The question is at which biaxial strain in the (001) plane the volume per atom of InN (rock salt) reaches 12.49 Å³, within 0.02 Å³. We answer it with WC calculations in SIESTA 5.4.2. The set of possible runs is limited to -2.4, -1.6, -0.8 and 0 %.

We start at −1.6 % and get 12.60 Å³. The value so far is too high. We know that stretching a crystal usually gives it more volume, so the next setting should lie on the side that corrects this. That points to −2.4 %, which gives 12.48 Å³. This result is within the tolerance, which ends the search. Interpolating between the runs, we'd hit exactly 12.49 Å³ at about −2.333 %.